The problem is to find the thickness of a film with (10-10) faces at which the ionisation energy of BaCa2F6 (P-3m1) reaches 6.897 eV, within 0.060 eV. Calculations with PBEsol in GPAW are used to answer it. The search is restricted to the settings at which runs can be performed, namely 3.5, 7, 10.5 and 14 Å.

The calculation at 3.5 Å, our starting point, gives 7.875 eV.

The first run was made at the extreme setting, and the value obtained is too high. Only settings on one side remain, so 7 Å is taken next. It gives 7.267 eV.

Since the last step moved toward the target without reaching it, we continue to 10.5 Å, where the result is 6.904 eV.

This agrees with the target within the tolerance, and the search concludes.

All of the runs described so far are summarised below in the order of their execution.

| thickness (Å) | ionisation energy (eV) |
|---|---|
| 3.5 | 7.875 |
| 7 | 7.267 |
| 10.5 | 6.904 |